At what pressure is the mean nearest-neighbour distance of SnAs (rock salt) equal to 2.803 Å, within 0.003 Å? PBEsol calculations in the unnamed plane-wave code give the answer. The available settings are 0, 1.5, 3 and 4.5 GPa, and no others can be run.

The first run, at 0 GPa, gives 2.856 Å.

The current value is too high. It is known that pressure usually brings the atoms closer together. This points to 1.5 GPa, and the run there gives 2.838 Å.

A linear estimate from the last two runs puts the target near 4.4 GPa. The closest setting, 4.5 GPa, gives 2.805 Å.

The result lies within the tolerance, so no further run is needed.